We searched for the biaxial strain in the (0001) plane at which the minimum direct gap of Si7SnC8 (P3m1) equals 2.124 eV to within 0.030 eV. All runs used revPBE+D3(BJ) as implemented in GPAW. The calculations used structures that had previously been relaxed with r2SCAN. Calculations are available only at -1.6, -0.8, 0, +0.8 and +1.6 %.

The first run, at 0 %, gave 2.499 eV. Since one run alone gives no direction and the value was too high, a second run followed at +0.8 %. It yielded 2.654 eV.

From the last two runs, a linear estimate puts the target at about −1.94 %. The run at the nearest setting, −1.6 %, yielded 2.135 eV. This lies within the tolerance of the target value. No further runs are needed.